### Finding the biaxial strain in the (0001) plane that gives Mg2AsCl (R3m) the band gap I want

The question is at which biaxial strain in the (0001) plane the band gap of Mg2AsCl (R3m) reaches 0.673 eV, within 0.004 eV, and HSE06 calculations in VASP 6.6.1 are used to find it. The geometries used here come from an earlier relaxation with PBEsol. The choice is restricted to -3, -1.5, 0, +1.5 and +3 %, since those are the only settings at which runs can be made.

A first calculation at 0 % comes out at 0.654 eV. The value is below the target. With only one run there is no way to know which direction helps, so a second calculation at +1.5 % follows and yields 0.673 eV. That is within the tolerance of the target, so the search stops here.